**Selection of crystals that contain fluorine by band gap**

The objective is to find, among 16 crystals that contain fluorine, a crystal whose band gap is 4.02 eV within 0.30 eV. Each candidate is calculated separately with LDA in ABINIT 10.8.3. The crystal structures used here had previously been relaxed with PBEsol. For all candidates, the mean atomic mass is available in advance, as given in the following table.

| candidate | mean atomic mass (u) |
|---|---|
| LiNbF6 (R-3) | 26.7 |
| Cs2PtF6 (Fm-3m) | 63.9 |
| NaBF4 (Cmcm) | 18.3 |
| GaF3 (R-3c) | 31.7 |
| Rb2KVF6 (Fm-3m) | 37.5 |
| ScF3 (R-3c) | 25.5 |
| KHF2 (I4/mcm) | 19.5 |
| Cs2CrF6 (Fm-3m) | 48.0 |
| KBe2BO3F2 (R32) | 17.1 |
| ZnCdF4 (Cmmm) | 42.3 |
| BaCdPF (P4/nmm) | 74.9 |
| BaMnPF (P4/nmm) | 60.6 |
| BaF2 (fluorite) | 58.4 |
| CaF2 (fluorite) | 26.0 |
| KBe2BO3F2 (R-3c) | 17.1 |
| Rb2KBiF6 (Fm-3m) | 53.3 |

Previous results for crystals that contain fluorine suggest that a higher mean atomic mass is mostly accompanied by a smaller band gap. The next candidate is chosen on this basis. A first calculation, for Cs2CrF6, gives 0.00 eV. With the result too low, a candidate with a lower mean atomic mass is selected, namely KHF2 at 19.5 u. It yields 6.83 eV. From a straight line through the previous two results, the target should lie at a mean atomic mass of about 31.2 u. The nearest remaining crystal, GaF3 at 31.7 u, gives 4.86 eV. Using a linear estimate from the last two results, the target corresponds to a mean atomic mass of about 36.9 u. Rb2KVF6 is closest with 37.5 u, and its calculation yields 0.00 eV. The results to date indicate that the sought crystal would have its mean atomic mass in the range 31.7 u to 37.5 u. This follows from the rule that directed the search. Of the candidates still untried, none falls within this range. The best result obtained was 4.86 eV, for GaF3.